Calculations with rVV10 in VASP were used to determine the biaxial strain in the (0001) plane at which ScAgO2 (P6_3/mmc) attains a minimum direct gap of 2.740 eV, within 0.004 eV. Structural relaxation had been carried out beforehand with PBEsol. Only the settings -1, -0.5, 0, +0.5 and +1 % are accessible in the present set of runs.

We started at +1 %, which gives 2.778 eV. +0.5 % was tried next, because the first run, made at the end of the range of settings, gave a value that was too high and left candidates on one side only. It gave 2.759 eV.

The linear estimate from the last two runs is about 0.00 %. Choosing the nearest setting, 0 %, gives 2.739 eV. This lies within the tolerance, and the search for 2.740 eV ended after three runs.